**Selecting one of the crystals of three elements by its elastic constant C11**

The elastic constant C11 of 12 crystals of three elements is not yet known. One with 393.1 GPa, within 10.0 GPa, is wanted. They are calculated one at a time with rSCAN in GPAW. The mean nearest-neighbour distance of each candidate is known from earlier calculations. The table lists it.

```
candidate     structure  mean nearest-neighbour distance (Å)
LiZnAs     half-Heusler                               2.5580
NaLiS      half-Heusler                               2.6753
TiNiGe     half-Heusler                               2.4300
TiNiSn     half-Heusler                               2.5534
LiZnP      half-Heusler                               2.4698
TiPdGe     half-Heusler                               2.5598
ScAlN2           P4/mmm                               2.1505
ScInN2           P4/mmm                               2.2808
Al4AsP3           I-42m                               2.3800
YAlN2            P4/mmm                               2.2777
Sr3PbO            Pm-3m                               2.7999
CsLiSe           P4/nmm                               2.9962
```

The candidates are crystals of three elements. In earlier results for such crystals, a larger mean nearest-neighbour distance mostly went with a lower elastic constant C11. This rule guides the search.

CsLiSe goes first and gives 39.0 GPa. That is too low. The next candidate has a smaller mean nearest-neighbour distance. It is TiNiGe, at 2.4300 Å, and it gives 270.7 GPa. The result lies below the target. Next is YAlN2, with a smaller mean nearest-neighbour distance of 2.2777 Å. It gives 387.7 GPa. YAlN2 gives 387.7 GPa, which meets the target of 393.1 GPa. The search needed three runs.